Control of effective hole mass in Si3Ge3N8 (Imm2) by biaxial strain in the (001) plane

We seek the biaxial strain in the (001) plane for which the calculated effective hole mass of Si3Ge3N8 (Imm2) equals 0.745 mₑ within 0.006 mₑ. All runs use PBE in VASP 6.6.1. The setting can take only the values -2, 0, +1 and +2 %, and each run uses one of these.

A first calculation at +1 % gives 0.759 mₑ. The target is lower than this. A second run, at -2 %, is needed to see in which direction to proceed, and it gives 0.987 mₑ.

The step was in the wrong direction. We go to the other side, to +2 %, and obtain 0.745 mₑ. This meets the target of 0.745 mₑ within the tolerance. The search is complete.

The following table gives the runs in the sequence in which they were carried out.

```json
[
  {"strain (%)": 1, "hole mass (mₑ)": 0.759},
  {"strain (%)": -2, "hole mass (mₑ)": 0.987},
  {"strain (%)": 2, "hole mass (mₑ)": 0.745}
]
```